## Data on La2In (P6_3/mmc): biaxial strain in the (0001) plane and the resulting density

This section records a search for the biaxial strain in the (0001) plane that brings the density of La2In (P6_3/mmc) to 6.43 g/cm³, with a tolerance of 0.01 g/cm³. All runs use r2SCAN in VASP. Calculations are available only at the following settings: 0, +1, +2 and +3 %.

The search begins at 0 %, which gives 6.61 g/cm³. It is known that stretching a crystal usually lowers its density. With the current value too high, the next run therefore uses +1 % and returns 6.52 g/cm³.

On a straight line through the two latest runs, the target falls at about +2.0 %. At +2 %, the nearest setting, the value is 6.43 g/cm³. That is close enough to 6.43 g/cm³, and no further runs are made. In total three runs were needed.